## Films with (0001) faces: finding a match for a target surface energy

Which of these 13 films with (0001) faces has a surface energy of 0.547 J/m², within 0.080 J/m²? We find out by calculating surface energy for one candidate after another with LDA in GPAW. Here is the mean nearest-neighbour distance of each candidate, from earlier calculations:

| candidate | crystal structure | film | mean nearest-neighbour distance (Å) |
|---|---|---|---|
| Cu3Sn(0001) | P6_3/mmc | 6.3 Å | 2.58 |
| LuOF(0001) | R-3m | 18.6 Å | 2.23 |
| KMo3S3(0001) | P6_3/m | 10.9 Å | 2.52 |
| In3Ni2(0001) | P-3m1 | 5.2 Å | 2.62 |
| Te(0001) | P3_121 | 10.0 Å | 2.79 |
| Ge3N4(0001) | P6_3/m | 4.6 Å | 1.79 |
| Tl3Pb(0001) | P6_3/mmc | 11.2 Å | 3.32 |
| Na3Bi(0001) | P6_3/mmc | 14.4 Å | 3.08 |
| BaPb3(0001) | R-3m | 14.2 Å | 3.32 |
| TaSi2(0001) | P6_222 | 8.7 Å | 2.56 |
| GeS2(0001) | P3_221 | 9.2 Å | 2.17 |
| MoSi2(0001) | P6_222 | 13.1 Å | 2.49 |
| Mn3Ga(0001) | P6_3/mmc | 4.0 Å | 2.33 |

For films with (0001) faces, a larger mean nearest-neighbour distance has mostly gone with a lower surface energy in earlier results, so that's a useful guide here. First up is LuOF(0001): 1.301 J/m². Too high. Next is Cu3Sn(0001), whose mean nearest-neighbour distance is larger at 2.58 Å, and it gives 1.270 J/m². Since the result is above the target, we pick Na3Bi(0001) with its larger mean nearest-neighbour distance of 3.08 Å. That gives 0.299 J/m². From a straight line through the last two results, the target sits at about 2.95 Å in mean nearest-neighbour distance. Nearest of the remaining candidates is Te(0001) (2.79 Å), which gives 0.571 J/m². This crystal fits, and the search ends after four runs.